# Screening sheets that contain zirconium for a chosen ionisation energy

The target is an ionisation energy of 8.84 eV, within 0.06 eV. The candidates are 15 sheets that contain zirconium. Each run uses PBEsol in GPAW 26.7.0 on one candidate.

For each candidate, the mean nearest-neighbour distance is already known from previous calculations. The table collects these values.

| candidate | mean nearest-neighbour distance (Å) |
|---|---|
| ZrHf2S6 | 2.533 |
| ZrHfSe3S | 2.598 |
| ZrHfSnSe5S | 2.607 |
| ZrIN | 2.440 |
| ZrTiSnS6 | 2.458 |
| Zr2SeS3 | 2.562 |
| ZrSnS4 | 2.545 |
| Zr8TeSe3S12 | 2.565 |
| ZrSnN2Cl2 | 2.300 |
| ZrHfTiSnS8 | 2.483 |
| ZrMo2O8 | 1.773 |
| Zr2HfSe6 | 2.661 |
| ZrHf2SnS8 | 2.528 |
| Zr3SeS5 | 2.560 |
| Zr4TeSeS6 | 2.572 |

For sheets that contain zirconium, earlier results link mean nearest-neighbour distance and ionisation energy. A higher value of one mostly comes with a lower value of the other. The choice of candidates follows this.

1. The first run is for ZrTiSnS6. It gives 6.34 eV.
2. This result is too low. A crystal with a smaller mean nearest-neighbour distance is therefore next. This is ZrMo2O8, with a mean nearest-neighbour distance of 1.773 Å. It gives 8.82 eV.

This value is close enough to the target. No further crystal is checked.